Screening crystals of four elements for a target effective hole mass

Among 10 crystals of four elements, one with an effective hole mass of 0.93 mₑ, within 0.04 mₑ, is sought. The effective hole mass is obtained with rev-vdW-DF2 in CP2K, one candidate per run. The table lists the minimum direct gap of each candidate, taken from earlier calculations.

| candidate | structure | minimum direct gap (eV) |
|---|---|---|
| Cd5PbSe3S3 | P3m1 | 0.79 |
| K2Pb2SbP | P3m1 | 0.42 |
| GeBiSbTe4 | R3m | 0.41 |
| Al2GaAs2P | Imm2 | 1.48 |
| W2MoSe3S3 | Cm | 1.54 |
| Ge3SnTeSe3 | Pm | 0.57 |
| YAl2Ga3N6 | Cm | 2.12 |
| Mo4TeSe3S4 | Pm | 1.10 |
| AuCSN | R3m | 1.50 |
| SrSiS2F2 | Pmn2_1 | 2.58 |

Earlier results for crystals of four elements show that those with a larger minimum direct gap mostly have a larger effective hole mass. This guides the choice of the next candidate.

The search starts with Cd5PbSe3S3, which gives 0.39 mₑ. To bring the value up, AuCSN is calculated next, with a larger minimum direct gap of 1.50 eV. It yields 0.56 mₑ. The value falls short of the target, so the search moves to a larger minimum direct gap. YAl2Ga3N6, at 2.12 eV, gives 1.16 mₑ. The result is too high, so the next candidate has a smaller minimum direct gap: W2MoSe3S3, at 1.54 eV. It gives 0.83 mₑ. The search ends without a match. Judging from the results so far and the rule guiding the search, the wanted crystal should have a minimum direct gap between 1.54 eV and 2.12 eV, but none of the remaining candidates falls in that range. The closest result was that of W2MoSe3S3, at 0.83 mₑ.